## Search over biaxial strain in the (0001) plane for a target density of CdS (wurtzite)

A search was made for the biaxial strain in the (0001) plane that brought the density of CdS (wurtzite) to 4.713 g/cm³, within 0.010 g/cm³, using calculations with r2SCAN in VASP. The calculations were restricted to 0, +1.5, +3 and +4.5 %, and no other settings were available.

The first run, at +4.5 %, gave 4.517 g/cm³. The current value was too low, and because stretching a crystal usually lowers its density, the search turned to the side this implied. At +3 % the result was 4.574 g/cm³. A linear estimate put the target at approximately -0.7 %. The closest setting that could be used was 0 %, where the result was 4.709 g/cm³. As this was within the tolerance, the search stopped at that point.